# Finding the pressure that gives VAsBr (Cmmm) a chosen maximum atomic spin moment

The aim is to find the pressure at which the maximum atomic spin moment of VAsBr (Cmmm) reaches 1.677 μB, within 0.008 μB. Calculations with PBEsol in VASP 6.6.1 answer this. The search is restricted to 0, 1, 2, 3 and 4 GPa, since runs are possible at these settings alone.

Starting at 4 GPa, the calculation returns 1.522 μB.

The first run was made at an extreme setting. Its result was too low. This left only the settings on one side as candidates. The next choice was 3 GPa, which gave 1.560 μB.

Drawing a straight line through the last two points places the target near -0.1 GPa. At 0 GPa, the nearest setting, the result is 1.679 μB.

With this result, the target of 1.677 μB is met within the tolerance. The search is complete.